# Tuning the ionisation energy of InCuSe2 (I-42d) by thickness of a film with (110) faces

Which thickness of a film with (110) faces gives InCuSe2 (I-42d) an ionisation energy of 4.944 eV within 0.008 eV? Calculations with PBE+D3(BJ) in GPAW answer this. The calculations start from structures that had already been relaxed with PBEsol. Runs are restricted to 6.1, 8.2, 10.2 and 12.2 Å, with no intermediate settings possible.

Starting from 6.1 Å gives 5.102 eV.

Since the first run, at the extreme setting, came out too high, the search can only move in one direction. 8.2 Å comes next and gives 4.994 eV.

The last step went the right way but not far enough. Going further, to 10.2 Å, gives 4.971 eV.

The change was in the right direction but too small, so the next run is at 12.2 Å. It gives 4.942 eV.

The tolerance is met, and the search concludes.

All runs described above are listed below in the order they were made.

```json
[
  {"thickness (Å)": 6.1, "ionisation energy (eV)": 5.102},
  {"thickness (Å)": 8.2, "ionisation energy (eV)": 4.994},
  {"thickness (Å)": 10.2, "ionisation energy (eV)": 4.971},
  {"thickness (Å)": 12.2, "ionisation energy (eV)": 4.942}
]
```